### Screening crystals that contain silicon for a target Young's modulus

The target is a Young's modulus of 321.05 GPa, within 10.00 GPa, among 11 crystals that contain silicon. We evaluate the candidates singly with PBE in VASP.

The table below lists the volume per atom of every candidate from earlier calculations.

```
candidate  structure  volume per atom (Å³)
Si7Sn          I-42m                22.025
Si5GeSn2          Pm                24.291
Si3GeC4        P-43m                10.902
PdSi           P2_13                14.533
SiGeO4          Cmmm                 8.867
Fe3RuSi4          R3                11.631
Si3Ge          P-4m2                21.148
Ti2Si           R-3m                17.471
HgSiSbN         P3m1                22.269
MgSi2SnO7         C2                11.619
HfSiO4      I4_1/amd                10.970
```

Earlier results for crystals that contain silicon show that those with a larger volume per atom mostly have a lower Young's modulus. This guides the choice of candidates.

HgSiSbN comes first and gives 63.32 GPa. Since the value lies below the target, we choose a smaller volume per atom and calculate Si3GeC4 (10.902 Å³), which gives 407.79 GPa. A linear estimate from the last two results suggests a volume per atom of about 13.764 Å³. Among those left, PdSi is closest with 14.533 Å³. Its result is 68.91 GPa. A linear estimate from the last two results suggests a volume per atom of about 11.831 Å³. Among those left, Fe3RuSi4 is nearest, at 11.631 Å³. Its result is 315.69 GPa. With this result the search finds its crystal and stops after four runs.